### Which of the crystals of space group R3m that contain selenium meets a target formation energy

This search uses rev-vdW-DF2 in Quantum ESPRESSO 7.5 to calculate the formation energy of 12 crystals of space group R3m that contain selenium, one at a time, until one comes to −0.17 eV/atom within 0.02 eV/atom. For every candidate, earlier calculations provide the mean nearest-neighbour distance, listed below.

| candidate | mean nearest-neighbour distance (Å) |
|---|---|
| Sb2Te2Se | 2.98 |
| SnSb2Te2Se2 | 2.93 |
| ZnSnSe2 | 2.56 |
| Ga2TeSe | 2.52 |
| Al2SeS | 2.40 |
| PdPtSe2 | 2.46 |
| GaSe | 2.47 |
| In2SeS | 2.60 |
| WSe2 | 2.54 |
| ZnSnSeS | 2.50 |
| Ge2BiSbSe5 | 2.77 |
| Ga2SeS | 2.41 |

Earlier results for crystals of space group R3m that contain selenium show that those with a larger mean nearest-neighbour distance mostly have a higher formation energy, which helps guide the choice.

Candidate one is Al2SeS, and it gives −0.88 eV/atom.

Below target. Next is Sb2Te2Se, chosen for its larger mean nearest-neighbour distance (2.98 Å), and it gives −0.16 eV/atom.

That matches −0.17 eV/atom closely enough, so this crystal is the one.